### Screening of crystals that contain copper for a target elastic constant C44

Among 8 crystals that contain copper, the one with an elastic constant C44 of 102.15 GPa, within 3.00 GPa, is sought. The elastic constant C44 is calculated for one candidate at a time with LDA in the unnamed code.

Earlier calculations provide the volume per atom of every candidate, as summarised in the table below.

```json
[
  {"candidate": "Cu2BrCl", "structure": "R-3m", "volume per atom (Å³)": 16.20},
  {"candidate": "CuGeAs", "structure": "half-Heusler", "volume per atom (Å³)": 16.80},
  {"candidate": "NaTaNbCuO6", "structure": "R3", "volume per atom (Å³)": 10.96},
  {"candidate": "Cu4Pt", "structure": "R-3m", "volume per atom (Å³)": 11.94},
  {"candidate": "TaCu", "structure": "WC type", "volume per atom (Å³)": 14.53},
  {"candidate": "TiCu", "structure": "WC type", "volume per atom (Å³)": 13.18},
  {"candidate": "LiNiCu2", "structure": "P4/mmm", "volume per atom (Å³)": 10.52},
  {"candidate": "NiCu2Hg", "structure": "P4/mmm", "volume per atom (Å³)": 12.65}
]
```

The choice of the next candidate was guided by earlier results for crystals that contain copper, according to which the elastic constant C44 mostly falls as the volume per atom rises. The search is started with Cu2BrCl, which gives 15.31 GPa. As the value falls short of the target, a candidate with a smaller volume per atom is chosen, namely LiNiCu2 (10.52 Å³), which yields 102.17 GPa. This is within the tolerance of the target, 102.15 GPa, and this crystal is therefore identified as the one sought. The search ended after two runs.